# Finding a crystal with a wanted formation energy among crystals of space group Cm

Which of 10 crystals of space group Cm has a formation energy of -0.1913 eV/atom, within 0.0400 eV/atom? We calculate the formation energy for one candidate at a time with rVV10 in the unnamed code. The volume per atom of every candidate is known from earlier calculations. The table lists them.

| candidate | volume per atom (Å³) |
|---|---|
| HfVPd3S10 | 19.6 |
| SnPbO2 | 19.1 |
| W4Te5S3 | 23.7 |
| Ge2SnPbSe3S | 26.5 |
| In2B4AsN5 | 15.0 |
| NbMoS4 | 19.1 |
| PtGe4Te4S | 26.8 |
| GeSnSb4Te8 | 33.6 |
| Ge3Sn3Te3SeS2 | 28.4 |
| AlBN2 | 8.5 |

Earlier results for crystals of space group Cm link the two properties: a larger volume per atom usually means a higher formation energy. We use this to choose.

1. Starting with Ge2SnPbSe3S, we obtain -0.4064 eV/atom.
2. This lies below the target. We move to a larger volume per atom and pick Ge3Sn3Te3SeS2 (28.4 Å³). It gives -0.3221 eV/atom.
3. A linear estimate from the last two points gives a volume per atom of about 31.3 Å³. Of those left, GeSnSb4Te8 comes nearest, with 33.6 Å³. It gives -0.1382 eV/atom.

The search ends without a match. By the results so far and the search rule, the wanted crystal should have a volume per atom between 28.4 Å³ and 33.6 Å³. No untried candidate lies in that range. The closest result was GeSnSb4Te8's, at -0.1382 eV/atom.